At which strain along [110] under uniaxial stress does the density of Hf2TiC2N (I4mm) come to 11.105 g/cm³, within 0.020 g/cm³? I tried to answer this with PBEsol calculations in VASP. The settings available to me were limited to -4.5, -3, -1.5 and 0 %.

I began with 0 %, which gives 10.891 g/cm³. So far the value was too low. It is well established that stretching a crystal usually lowers its density, so the next setting to try was -3 %, and it gave 11.110 g/cm³.

This falls within the tolerance, and I stopped there. Between the runs, an interpolation puts the exact value of 11.105 g/cm³ at roughly -2.93 %.